Finding the biaxial strain in the (001) plane at which NbVTl6O8 (Amm2) reaches a target volume per atom

At which biaxial strain in the (001) plane does the volume per atom of NbVTl6O8 (Amm2) reach 21.83 Å³, within 0.03 Å³? This question is answered by calculations with PBE in Quantum ESPRESSO 7.5. The setup permits calculations at -1.6, -0.8, 0, +0.8 and +1.6 %, and no other values can be chosen.

We begin at +1.6 % and obtain 22.11 Å³. Because the current value is too high and stretching a crystal usually gives it more volume, the setting is moved accordingly. The run at +0.8 % gives 21.93 Å³. According to a straight line through the last two points, the target lies at roughly +0.36 %. At 0 %, the nearest available setting, the value is 21.84 Å³. With this value the target of 21.83 Å³ is met within the tolerance, and the search is finished.